The share of As replaced by N is varied until the calculated volume per atom of InAs (zinc blende) comes within 0.60 Å³ of 19.97 Å³. All runs use PET-OMAD-S in UPET. Runs are restricted to the settings 0, 25, 50, 75 and 100 %.

Starting at 50 %, the calculation gives 21.22 Å³.

The result exceeds the target, but one run does not indicate the direction of change. A second run at 0 % gives 28.27 Å³.

Since the last step went in the wrong direction, the setting is moved to the other side, to 75 %, giving 18.25 Å³.

Between the adjacent settings 50 % and 75 % the calculated value passes the target of 19.97 Å³, but neither result is within the tolerance. Interpolating linearly gives an estimated setting of about 61 %. The closest result obtained is that for 50 %, 21.22 Å³.